The aim is to establish the pressure for which the maximum zone-centre phonon frequency without LO shift of HfN (rock salt) lies within 2.0 cm⁻¹ of 523.4 cm⁻¹. To this end, runs at several settings were made with PET-OMAD-S in UPET 0.3.1. Calculations can be performed only at the following settings: 0, 3, 6 and 12 GPa.

At 0 GPa, the starting point, the result is 518.3 cm⁻¹. The next run uses 6 GPa and gives 529.2 cm⁻¹. It was chosen because the first run, at a setting at one end of the range, had given a value that was too low, which left only settings on one side. A linear estimate from the last two results places the target near 2.8 GPa. The run is therefore made at 3 GPa, the closest setting available, and yields 523.4 cm⁻¹. This value lies within the tolerance, so no further runs are needed.